Screening of films that contain titanium for a target ionisation energy

The search covers 8 films that contain titanium, with the aim of finding an ionisation energy of 7.9 eV (tolerance 0.1 eV). Candidates were calculated one after another with PBEsol in GPAW.

The band gap of each candidate, taken from earlier calculations, is listed below.

| candidate | crystal structure | film | band gap (eV) |
|---|---|---|---|
| TiSi3C4(11-20) | P3m1 | 7.8 Å | 0.739 |
| TiS2(110) | I-42d | 9.5 Å | 1.184 |
| TiCu4S4(001) | I-42m | 15.7 Å | 0.923 |
| BaTiS4(110) | C2/c | 12.7 Å | 1.270 |
| Ti2N2O(110) | Cmc2_1 | 20.5 Å | 2.087 |
| Ti2SO3(001) | – | 9 Å, S at the surface | 1.975 |
| Ti2CO2(100) | I-4m2 | 9.8 Å | 0.178 |
| TiO2(010) | Pnma | 5.6 Å | 3.494 |

The choice of candidates relied on earlier results for films that contain titanium, in which the ionisation energy is mostly higher where the band gap is larger.

The search starts with BaTiS4(110), which gives 4.8 eV.

This is below the target, so a crystal with a larger band gap was chosen next: TiO2(010), whose band gap is 3.494 eV. It gives 7.9 eV.

This crystal is the one sought, and the search ends after two runs.